I searched 10 crystals of three elements for a minimum direct gap of 9.24 eV, with a tolerance of 0.30 eV, calculating one candidate at a time with LC-ωPBE in VASP. Before these calculations, the geometries had already been relaxed with HSE06.

The table below gives the known mean atomic mass of each candidate.

\begin{tabular}{lrr}
\hline
candidate & structure & mean atomic mass (u) \\
\hline
Si3Ge3N8 & R3 & 30 \\
ZnPb4Te5 & C2/m & 153 \\
Ag2GeS3 & Cmc2\_1 & 64 \\
SnPb5S6 & C2/m & 112 \\
SnPb5Se6 & C2/m & 136 \\
Ca2GeO4 & I4/mmm & 31 \\
Sr3CaO4 & Pm-3m & 46 \\
MgSiO3 & Cmcm & 20 \\
SnPb5Te6 & C2/m & 160 \\
HgPb4Te5 & C2/m & 167 \\
\hline
\end{tabular}

Earlier results for crystals of three elements suggest that the minimum direct gap is mostly smaller when the mean atomic mass is higher. That guided my choice.

First I calculated Si3Ge3N8 and got 10.72 eV.

With the value too high, the next candidate is Sr3CaO4, with a higher mean atomic mass (46 u). It yields 10.29 eV.

Since the value is too high, the next choice is Ag2GeS3, whose mean atomic mass is higher at 64 u. The result is 6.97 eV.

After three runs, I have to stop here without a match. Going by the results so far and the rule I used to choose candidates, the crystal I'm after should have a mean atomic mass between 46 u and 64 u, but none of the candidates I haven't tried yet falls in that range. The closest I got was 10.29 eV for Sr3CaO4.